Search over share of Te replaced by Se for a target formation energy of NbTe2 (C2/m)

The aim is a formation energy of -0.661 eV/atom for NbTe2 (C2/m), within 0.020 eV/atom, and the share of Te replaced by Se needed for it is determined by calculation (PBE+D3(BJ), VASP). The runs are limited to 0, 16.7, 50, 83.3 and 100 %, and no other settings can be calculated.

A first run was made at 83.3 %, giving -0.785 eV/atom. A second run at 100 % was needed, because the value was too low and one run alone gives no direction. It yielded -0.832 eV/atom. Drawing a straight line through the last two results gives about 39 % for the target. At 50 %, the nearest setting available, -0.650 eV/atom was found. This agrees with the target of -0.661 eV/atom within the tolerance. The search is therefore completed, after three runs.